Pressure and the volume per atom of Fe2Ni5Ir (I4/mmm)

The goal is the pressure at which Fe2Ni5Ir (I4/mmm) has a volume per atom of 11.38 Å³, to within 0.04 Å³. Runs use PBE in VASP 6.6.1. Runs are restricted to 0, 4, 8 and 16 GPa, and no other settings can be requested.

The first run, at 0 GPa, gives 11.72 Å³. Pressure lowers the volume per atom. With the value so far too high, the search continues at 8 GPa, which yields 11.30 Å³. The runs at 0 GPa and 8 GPa lie on either side of the target. A run at 4 GPa in between gives 11.50 Å³. Neither 4 GPa nor 8 GPa gives a result within the tolerance, although the target 11.38 Å³ lies between them and no setting lies in between. Of the two, 8 GPa is closer, with 11.30 Å³. A linear estimate places the target at about 6.4 GPa.